### Matching a wanted effective electron mass within a set of crystals that contain germanium

Calculations with LDA in GPAW were made one candidate at a time to find which of 11 crystals that contain germanium had an effective electron mass of 0.628 mₑ, with a tolerance of 0.030 mₑ.

Previous calculations supplied the minimum direct gap of all candidates, which are set out in the following table.

```
candidate   structure  minimum direct gap (eV)
Hf3Ge3N8           Pm                      1.5
YTaGe2O6        Fm-3m                      1.4
HfGeO3            R3m                      3.6
SiGeSn2O8        Cmm2                      1.8
MgSi2GeO6          R3                      3.3
HfGeO4          P-4m2                      1.2
ZrGeO4          P-4m2                      1.2
SiGeS4            I-4                      2.4
HfSiGePbO8        P-1                      1.4
TiGeSn2O8        Cmm2                      2.1
SiGeSn2O8         I-4                      2.0
```

Among crystals that contain germanium, a larger minimum direct gap had mostly gone with a larger effective electron mass in earlier results. The choice of candidates followed this trend.

The search began with SiGeSn2O8 (Cmm2), which gave 0.256 mₑ. This was too low, so a crystal with a larger minimum direct gap was taken next: SiGeS4, whose minimum direct gap was 2.4 eV. It gave 0.619 mₑ. This crystal was therefore the one sought, and the search ended after two runs.